The biaxial strain in the (001) plane at which the volume per atom of CoCu2AuSn4 (P2/m) equals 19.644 Å³ within 0.030 Å³ is sought. Calculations are carried out with MACE-MPA-0 in MACE. No setting other than -3, -2, -1 and 0 % can be used in a run.

The initial setting is 0 %, for which the calculation gives 19.846 Å³. So far the result is too high. It is known that stretching a crystal usually gives it more volume. The search is therefore moved to −1 %, and 19.662 Å³ is obtained. This is within the tolerance around the target of 19.644 Å³, and the search is ended after two runs.